Which biaxial strain in the (100) plane gives LaTa2AlO8 (C2) a mean nearest-neighbour distance of 1.930 Å, within 0.001 Å? Runs with MACE-MPA-0 in MACE are used to find it. Runs are available only at -1, 0, +1 and +2 %.

Run one is at 0 % and gives 1.933 Å.

The last result was too high. The next setting was chosen on the side indicated by a known effect. That effect is that stretching a crystal usually moves its atoms apart. With -1 %, the value is 1.930 Å. The target of 1.930 Å is reached within the tolerance. The search ends here after two runs.